Searching crystals of space group P3m1 that contain antimony for a target volume per atom

This protocol describes a search through 11 crystals of space group P3m1 that contain antimony for a volume per atom of 30.1 Å³, within 0.5 Å³. The candidates are calculated one by one with Quantum ESPRESSO 7.5 at the PBEsol level.

The table below lists the mean atomic mass of each candidate, which is already known.

```
candidate      mean atomic mass (u)
AlGa3SbAs3                    72.83
AlGa2In3Sb6                  103.45
GaIn2SbN2                     74.86
AlGaIn4Sb2As4                 91.60
GaSb3N4                       61.38
GaBSbAs                       69.30
AlGa5SbAs5                    72.66
Ga3In3Sb2P4                   76.75
Ga3In3Sb2As4                  91.40
Ga3InSb4                     101.38
Ga3In3Sb2N4                   71.10
```

Among crystals of space group P3m1 that contain antimony, a higher mean atomic mass mostly goes with a larger volume per atom, as earlier results show. We use this to choose which candidate to calculate.

We start with AlGaIn4Sb2As4 and obtain a volume per atom of 28.4 Å³. The result is below the target. We therefore choose a candidate with a higher mean atomic mass, namely Ga3InSb4 (101.38 u), and obtain 29.9 Å³. Hence this crystal is the one we set out to find, and the search ends.